Finding a crystal with the right electron affinity among films with (11-20) faces

Let's find a crystal among 13 films with (11-20) faces whose electron affinity is 3.861 eV, within 0.060 eV. We run GPAW 26.7.0 with r2SCAN on one candidate at a time.

We start from what earlier calculations tell us about the band gap of each candidate:

```
candidate	crystal structure	film	band gap (eV)
CdHgTeS(11-20)	P3m1	6.6 Å	1.701
Al2InBP4(11-20)	P3m1	7.5 Å	1.596
Ge2SnTe2Se(11-20)	P3m1	8.4 Å	0.934
Ga2BAs3(11-20)	P3m1	7.7 Å	1.030
Cd2PCl(11-20)	R3m	6.5 Å	1.686
HgCdTe2(11-20)	P3m1	4.6 Å	2.243
CaGaGeH(11-20)	P3m1	6.2 Å	0.480
Al4PN3(11-20)	P3m1	8.2 Å	1.445
PbClF(11-20)	P6_3/mmc	4.3 Å	4.486
Ge3Sn2C(11-20)	P3m1	3.9 Å	0.527
GeSn2Te2Se(11-20)	P3m1	6.4 Å	0.700
Li2HCl(11-20)	R-3m	15.0 Å	4.304
Al3SbAs2(11-20)	P3m1	10.3 Å	0.914
```

Among films with (11-20) faces, earlier results show that a larger band gap mostly comes with a smaller electron affinity. This guides which candidate we try next.

Our first choice is GeSn2Te2Se(11-20), and we get 4.171 eV. The result exceeds the target. The next choice, Ga2BAs3(11-20), has a larger band gap of 1.030 eV and gives 4.212 eV. That went the wrong way: Ga2BAs3(11-20) took us away from the target. The band gap is only a rough guide. A larger band gap should lower the result, so Al2InBP4(11-20) (1.596 eV) follows and gives 3.858 eV. That settles it: this is the crystal we were looking for, found after three runs.